# Candidates among crystals of two elements with a prescribed elastic constant C11

A crystal with an elastic constant C11 of 375 GPa, to within 20 GPa, is to be found among 12 crystals of two elements. Each candidate is calculated in turn with BLYP in VASP.

Values of the volume per atom from earlier calculations are given below for all candidates.

| candidate | structure | volume per atom (Å³) |
|---|---|---|
| YB6 | Pm-3m | 10.002 |
| AlSb | wurtzite | 31.739 |
| GaP | wurtzite | 21.982 |
| AlP | wurtzite | 21.536 |
| MoB2 | P6/mmm | 9.143 |
| TiAl | P4/mmm | 16.700 |
| InP | wurtzite | 28.017 |
| NbAl | P4/mmm | 17.441 |
| BP | wurtzite | 12.124 |
| WB2 | P6/mmm | 9.226 |
| LaB6 | Pm-3m | 10.482 |
| LuB6 | Pm-3m | 9.869 |

The choice was guided by earlier results for crystals of two elements, in which the elastic constant C11 is mostly lower where the volume per atom is larger.

The first candidate is NbAl, and its elastic constant C11 comes out as 267 GPa.

Since the value is too low, a candidate with a smaller volume per atom is chosen. BP (12.124 Å³) gives 382 GPa.

The target 375 GPa is thereby met, so this crystal was taken as the one looked for.